The task here is to find the share of S replaced by Se at which the formation energy of WMoS4 (single layer) comes to -0.79 eV/atom, within 0.01 eV/atom. We answer it by calculation with PBE in GPAW. Only a discrete set of settings can be examined here, namely 0, 25, 50, 75 and 100 %.

Starting at 75 %, we find -0.69 eV/atom. That lies above the target, but from one point we cannot yet tell the direction. A second run at 100 % gives -0.63 eV/atom. The last two runs, joined by a straight line, point to roughly 33 %. At 25 %, the nearest available setting, the result is -0.81 eV/atom. Between the results at 25 % and 75 % lies the target, so we calculate next at 50 %, which lies between them, and find -0.75 eV/atom. The available settings do not allow the target of -0.79 eV/atom to be met within the tolerance. The two neighbouring settings 25 % and 50 % bracket it, and 25 % comes nearer, with -0.81 eV/atom. A straight line between their results meets the target at about 33 %.